The share of Sc replaced by Y is sought at which the density of Sc2AlN3 (Immm) comes to 5.012 g/cm³, to within 0.060 g/cm³. Runs use PBE with the unnamed plane-wave code. Calculations are available only at 0, 25, 50, 75 and 100 %.

The search begins at 100 % with a result of 5.295 g/cm³. Because the first run, at the end of the range, gave too high a value, all remaining candidates lie on one side. The next is 75 %, with a result of 5.044 g/cm³. This is within the tolerance of the target, and the search ends after two runs.